Which of 11 films that contain germanium has an ionisation energy of 4.757 eV, within 0.100 eV? Candidates are calculated one at a time with LDA in GPAW. Structures were relaxed beforehand with r2SCAN.

Band gaps for each candidate, from earlier calculations:

```
candidate,crystal structure,film,band gap (eV)
GeO2(100),rutile,8.9 Å,2.18
SiGe(110),zinc blende,"9.9 Å, H-capped",1.08
Si4GeSn(11-20),P3m1,"6.1 Å, H-capped",1.37
Si2Ge(11-20),P3m1,"3.9 Å, H-capped",2.16
Ge2Sb2Te5(010),Cm,12.0 Å,0.50
Al2SiGeO7(010),Cm,3.9 Å,1.02
ZrGeO4(001),I4_1/a,7.9 Å,3.69
SiGe2(100),C2/m,"11.9 Å, H-capped",1.00
Si3Ge(010),Pmc2_1,"20.1 Å, H-capped",0.47
SiGeO4(010),Cmmm,12.3 Å,2.29
Si3Ge4C(11-20),P3m1,3.7 Å,0.72
```

Among films that contain germanium, a larger band gap has mostly gone with a higher ionisation energy in earlier results, so the choice is made with that in mind.

A first calculation on Al2SiGeO7(010) returns 5.849 eV.

Above target, so the next pick is Si3Ge(010), whose band gap, 0.47 eV, is smaller. Result: 4.418 eV.

A linear estimate from the last two results places the target near a band gap of 0.60 eV. The closest remaining candidate is Ge2Sb2Te5(010) (0.50 eV), which gives 4.819 eV.

Found it. This crystal meets the tolerance after three runs.